This search looks for the biaxial strain in the (001) plane that brings the mean nearest-neighbour distance of Ti3NiSi4 (Pm) to 2.4378 Å. A deviation of up to 0.0020 Å is accepted. All runs use PBEsol in VASP 6.6.1. The set of possible settings was limited to -1, 0, +1 and +2 %.

The starting point is 0 %. It gives 2.4271 Å. The result so far is too low. It is known that stretching a crystal usually moves its atoms apart. The next run therefore uses +1 %. It gives 2.4388 Å. The result is within the tolerance. No further runs are needed. By interpolation, the setting for exactly 2.4378 Å is about +0.91 %.